Goal: pick, from 10 crystals of space group P3m1 that contain sulfur, a crystal with a band gap of 0.45 eV within 0.05 eV. The band gap comes from LDA runs in PySCF, one candidate at a time. We relax all structures with PBEsol before these calculations.

The following table gives the mean atomic mass of every candidate.

```
candidate  mean atomic mass (u)
CdHgS2                       94
Cd8Se3S5                     81
Cd2TeS                       96
In2CS                        68
Mg2SeS                       40
Zn4SeS3                      55
Zn8Se3S5                     58
ZnHgS2                       83
Cd2SeS                       84
Ge2SnS3                      60
```

Within crystals of space group P3m1 that contain sulfur, a higher mean atomic mass mostly means a smaller band gap, as earlier results show. This trend steers the selection.

The first calculation, for Zn8Se3S5, returns a band gap of 1.25 eV.

Above target. Next comes Cd8Se3S5, with a higher mean atomic mass (81 u), and the result is 0.43 eV.

The target of 0.45 eV is met by Cd8Se3S5 at 0.43 eV. The search takes two runs.